Among 9 crystals of space group P2/m that contain phosphorus, we look for one with a volume per atom of 23.2 Å³ within 0.3 Å³, calculating candidates one at a time with MACE-MPA-0 in MACE.

The known mean atomic mass of the candidates is as follows:

| candidate | mean atomic mass (u) |
|---|---|
| ZrPtP2Cl2 | 69.86 |
| HfPtP2Cl2 | 84.40 |
| Li5PCl2 | 17.07 |
| MnRhP4 | 46.96 |
| TiPtP2Cl2 | 62.63 |
| SnPbP2 | 96.96 |
| CaEuMn4P4 | 53.57 |
| Y4PClO4 | 48.60 |
| Ga3SbP2 | 65.48 |

For crystals of space group P2/m that contain phosphorus, earlier results indicate that the volume per atom is mostly larger where the mean atomic mass is higher. This guides the choice.

First, Ga3SbP2 is calculated, giving 19.1 Å³. Since the result is too low, we turn to a higher mean atomic mass and take SnPbP2 (96.96 u). It gives 27.0 Å³. From the last two results, a straight line suggests a mean atomic mass of about 81.82 u. HfPtP2Cl2, with 84.40 u, is nearest among the rest and gives 20.3 Å³. Based on the results so far and the search rule, the wanted crystal should have a mean atomic mass between 84.40 u and 96.96 u, but none of the untried candidates falls in this range. The closest result was that of HfPtP2Cl2, 20.3 Å³.